### Which of the crystals that contain fluorine has the wanted minimum direct gap

This search looks among 13 crystals that contain fluorine for one with a minimum direct gap of 3.90 eV, within 0.20 eV. Candidates are calculated one by one with PBE in CP2K 2026.2. Before these calculations, the structures had been relaxed with r2SCAN. The candidates and their known mean atomic masses are listed below.

| candidate | structure | mean atomic mass (u) |
|---|---|---|
| Na3ScCl4F2 | I4/mmm | 29 |
| Rb2KInF6 | Fm-3m | 44 |
| Cd4CF4 | I4/mmm | 60 |
| Sr2OF2 | Cmmm | 46 |
| BaSnF6 | P2/m | 46 |
| Ca2OF2 | Cmmm | 27 |
| LiF | rock salt | 13 |
| CsRbZrF6 | P-3m1 | 47 |
| K2WOF4 | Cmcm | 44 |
| Li2TiF6 | P4_2/mnm | 20 |
| K2TeOF4 | Cmcm | 37 |
| Pb2OF2 | Cmmm | 94 |
| Cs2InAgF6 | Fm-3m | 60 |

We choose candidates using a trend in earlier results for crystals that contain fluorine. In these, the minimum direct gap is mostly smaller when the mean atomic mass is higher.

The first candidate is K2WOF4. Its minimum direct gap comes out at 0.73 eV. The value falls short of the target. Li2TiF6, whose mean atomic mass is lower at 20 u, is calculated next. It gives 4.54 eV. Joining the last two results by a straight line points to a mean atomic mass near 24 u. Ca2OF2 is nearest among those left, with 27 u, and gives 3.38 eV. This search closes without a result. The target is 3.90 eV. The results so far place the wanted mean atomic mass between 20 u and 27 u. No untried candidate has a value there. The best result was 3.38 eV, for Ca2OF2.